# Crystals of the Cu3Au type with a target transverse speed of sound: a computational search

The aim is to find, among 13 crystals of the Cu3Au type, a crystal whose transverse speed of sound equals 1.94 km/s to within 0.03 km/s. Candidates are evaluated successively by PET-MAD-S 1.6 calculations with UPET. The table below lists the previously known mean atomic mass of each candidate.

| candidate | mean atomic mass (u) |
|---|---|
| Ag3Pd | 107.51 |
| Cu3Au | 96.90 |
| Cu3Ir | 95.71 |
| Ag3Au | 130.15 |
| Al3In | 48.94 |
| AgPd3 | 106.78 |
| CdPt3 | 174.41 |
| AuSn3 | 138.28 |
| ScPd3 | 91.05 |
| Cu3Ag | 74.63 |
| YIn3 | 108.34 |
| Cu3Pt | 96.43 |
| ZrCd3 | 107.11 |

Among crystals of the Cu3Au type, previous calculations indicate that a higher mean atomic mass generally accompanies a lower transverse speed of sound, and the selection is made accordingly. The initial candidate, ZrCd3, returns a transverse speed of sound of 1.59 km/s. The result being too low, the search proceeds to Cu3Ag, whose mean atomic mass of 74.63 u is lower. It returns 2.17 km/s. From a straight line through the last two results, a mean atomic mass of about 87.51 u is expected to meet the target. The remaining candidate nearest to this is ScPd3, at 91.05 u, giving 2.53 km/s. The result for ScPd3 moved away from the target, contrary to the rule of thumb, indicating that the mean atomic mass is not the only factor. The search continues. With the result too high, AgPd3 is selected for its higher mean atomic mass (106.78 u). Its calculated value is 1.95 km/s. Accordingly, this is the crystal in question, and the search ends here.